Searching among crystals that contain zirconium for a crystal with a given band gap

I want to find, among 14 crystals that contain zirconium, one with a band gap of 4.27 eV within 0.20 eV. Each candidate is calculated separately with LDA in VASP. The structures used here had already been relaxed with PBE.

The table lists the mean atomic mass, which I already have for all candidates.

\begin{tabular}{lr}
\hline
candidate & mean atomic mass (u) \\
\hline
Sc2ZrHfO7 (Cmc2\_1) & 42.87 \\
ZrSnTe4 (P-4m2) & 120.06 \\
ZrSiN2O (Cm) & 32.66 \\
Zr2N2O (P1) & 45.29 \\
ZrSnS4 (P-4m2) & 56.36 \\
ZrHf2NbO8 (Pmm2) & 55.76 \\
ZrSiGeO6 (P2) & 31.99 \\
Zr3HfO8 (P-42m) & 48.35 \\
BaSrZr2O6 (I-42m) & 50.34 \\
ZrTiZn2O6 (C2/m) & 36.58 \\
ZrN (NiAs type) & 52.62 \\
ZrHfTi2N4 (P2/m) & 52.68 \\
ZrO2 (Pca2\_1) & 41.07 \\
Zr2HfN3 (P-3m1) & 67.16 \\
\hline
\end{tabular}

Earlier results for crystals that contain zirconium show that those with a higher mean atomic mass mostly have a smaller band gap. I use this to choose the next candidate. I begin with ZrSiN2O and get a band gap of 2.62 eV. To bring the value up I need a lower mean atomic mass, so I calculate ZrSiGeO6 (31.99 u) and find 4.22 eV. This is the crystal I was looking for, found after two runs.